At which strain along [001] under uniaxial stress does the transverse strain of Mn2Fe2Ni5Pt (P4mm) reach -0.364 %, within 0.040 %? Calculations with PET-OMat-S in UPET answer this. We are restricted to runs at -1, -0.5, +0.5 and +1 %.

Starting at -1 %, we obtain 0.404 %. It is known that a crystal that is stretched in one direction usually shrinks across it. Since the value so far is too high, this points the search toward -0.5 %, and that setting gives 0.188 %. A linear estimate based on the last two runs gives about +0.78 %. Running at the nearest setting, +1 %, yields -0.456 %. With the target somewhere between the results at -0.5 % and +1 %, the next setting is +0.5 %, lying between them. This gives -0.244 %. Since +0.5 % and +1 % are neighbouring settings whose results enclose the target of -0.364 %, and neither result falls within the tolerance, no available setting meets the target. We report +1 %, which comes closest with -0.456 %. A straight line between the two results puts the target at about +0.78 %.